## Screening crystals of space group P3m1 by Debye temperature

The task is to find, among 9 crystals of space group P3m1, a crystal with a Debye temperature of 422.5 K, to within 6.0 K. Each candidate is calculated separately with PBEsol in VASP 6.6.1. The table below lists the mean nearest-neighbour distance of each candidate from earlier calculations.

```
candidate   mean nearest-neighbour distance (Å)
AlGaIn4P6                                  2.45
Al2GaSb2P                                  2.51
AuPdSnSb                                   2.75
Cd3HgSe2S2                                 2.57
ZnCdSe2                                    2.49
AlB2Sb2As                                  2.24
Zn3Cd3SeS5                                 2.38
Ag2PbAsI                                   2.72
AlGa2Sb3                                   2.65
```

Earlier results for crystals of space group P3m1 suggest a rule. Those with a larger mean nearest-neighbour distance mostly show a lower Debye temperature, and this steers the choice.

For Cd3HgSe2S2, the first candidate, the calculation gives 184.3 K. This is too low, so the next candidate has a smaller mean nearest-neighbour distance: AlB2Sb2As, with 2.24 Å. It gives 420.8 K. The result matches the target of 422.5 K, so this is the crystal sought. The search ends after two runs.